This section searches for the share of N replaced by As that brings the heat capacity at 300 K of BN (zinc blende) to 16.21 J/(K·mol of atoms), to within 0.40 J/(K·mol of atoms), using PBEsol calculations in Quantum ESPRESSO. Runs are possible at 0, 25, 50, 75 and 100 %, and not at any setting in between.

At 25 %, the first run yields 12.72 J/(K·mol of atoms). With the result too low and only one point so far, a second run at 50 % is needed. It yields 15.03 J/(K·mol of atoms). The result approached the target but fell short, so the search continues at 75 %, which gives 16.21 J/(K·mol of atoms). This is close enough to the target to fall within the tolerance, and the search finishes with three runs.